The question is which biaxial strain in the (001) plane brings the volume per atom of CoNiSi2 (Pmc2_1) to 11.80 Å³, within 0.02 Å³. Each run uses PET-OMat-S in UPET. Runs can be made at -2.4, -1.6, -0.8 and 0 % and at no other settings.

At 0 %, the result is 11.92 Å³. So far the result is too high, and stretching a crystal usually gives it more volume. The search therefore moves to -0.8 %: 11.81 Å³. That is close enough to 11.80 Å³, within tolerance, so no further run is made.